Screening of crystals of two elements for a chosen band gap

We seek, among 9 crystals of two elements, a crystal whose band gap equals 3.55 eV to within 0.20 eV. Each candidate is computed in turn with PBE0 in the unnamed plane-wave code. Before the present calculations, each structure was relaxed with PBEsol. Below, the candidates are listed with their known mean atomic mass.

```
candidate          mean atomic mass (u)
SiO2 (P2_13)                         20
MgO (wurtzite)                       20
GaP (zinc blende)                    50
MgO (rock salt)                      20
WSe3 (P4/ncc)                       105
ZnS (R3m)                            49
SiO2 (P6_222)                        20
Sn3N4 (P31c)                         59
MgF2 (fluorite)                      21
```

The choice of candidates relies on a trend from earlier results for crystals of two elements: a higher mean atomic mass mostly goes with a smaller band gap. The calculation for WSe3 comes first and returns 1.39 eV. Since the value is too low, Sn3N4 is tried next, having a lower mean atomic mass of 59 u. It yields 2.24 eV. Next is ZnS, whose mean atomic mass of 49 u is lower. Its result is 4.18 eV. Following a straight line through the last two results points to a mean atomic mass of roughly 52 u. The nearest candidate, GaP with 50 u, gives 2.89 eV. The search concluded without a match. Based on the results obtained and the rule guiding the selection, the desired crystal should have a mean atomic mass between 49 u and 50 u, yet none of the remaining untried candidates falls within this range. The closest computed value, 4.18 eV, was found for ZnS.